## Tuning the mean nearest-neighbour distance of BaSnO3 (cubic perovskite) by shear strain between [110] and [001]

Find the shear strain between [110] and [001] at which BaSnO3 (cubic perovskite) has a mean nearest-neighbour distance of 2.259 Å, within 0.001 Å. The runs use PBEsol in CP2K 2026.2. Runs are possible only at 0, +1.5, +3 and +4.5 %.

The first run, at +3 %, gives 2.262 Å. The value is above the target, but one point gives no direction. A second run at 0 % gives 2.268 Å. Drawing a straight line through the last two points puts the target near +4.5 %. We run the nearest setting, +4.5 %, and get 2.259 Å. Close enough to 2.259 Å, within the tolerance. Done.

For reference, all runs of this exercise are tabulated below in the order performed.

```
strain (%)  mean nearest-neighbour distance (Å)
3                                         2.262
0                                         2.268
4.5                                       2.259
```